At which biaxial strain in the (001) plane does the strain normal to the plane of SiGe2SnO8 (Cmm2) come to -0.58 %, within 0.10 %? The following runs with rigid-ion Morse in LAMMPS 22 Jul 2025 settle this. Only the settings -2, -1, +1 and +2 % can be used for runs.

A first run at +2 % yields -1.22 %. So far the result is too low, and a crystal that is stretched in a plane usually gets thinner across it. The search therefore moves to -1 %, on the side that corrects this, and obtains 0.68 %.

Drawing a straight line through the last two results, we expect the target near +1.0 %. We run the closest available setting, +1 %, and get -0.64 %. With that, the target is reached within the tolerance and the workflow stops.